The aim of this part of the work was to locate the pressure for which the lattice parameter a of Hf3NbC4 (Pm-3m) equals 4.5214 Å within a tolerance of 0.0040 Å. The calculations were carried out with LDA in the unnamed code. Since runs are possible only at 0, 4, 8 and 16 GPa, the answer is restricted to these values.

The first calculation, at 0 GPa, gives 4.5334 Å. It is known that pressure usually shortens the lattice parameters. As the current result was too high, this pointed to 8 GPa as the next setting, and the run there gave 4.4927 Å. A straight line through the last two results reaches the target at about 2.4 GPa. The nearest available setting is 4 GPa, which gives 4.5125 Å. The target of 4.5214 Å falls between the results obtained at 0 GPa and 4 GPa, which are neighbours among the available settings. Neither result is within the tolerance, however, and the search therefore found no setting. The closest is 4 GPa, which gave 4.5125 Å, while linear interpolation puts the crossing at about 2.3 GPa.